**Adjusting the band gap of Li4Br3Cl (Pm-3m) by shear strain between [001] and [110]**

The aim is to find the shear strain between [001] and [110] at which the band gap of Li4Br3Cl (Pm-3m) reaches 4.98 eV, within 0.01 eV. This is determined by calculations with PBEsol in FLEUR. The crystal structures used in these calculations had previously been relaxed with PBE. Calculations are available only at the following settings: 0, +1.12, +2.25 and +3.38 %.

The search begins at 0 %, where the result is 5.01 eV. At the extreme setting used first, the computed value is too high. The remaining settings lie on a single side, and +1.12 % is taken next. It gives 4.98 eV. As this lies within the tolerance, the search terminates here.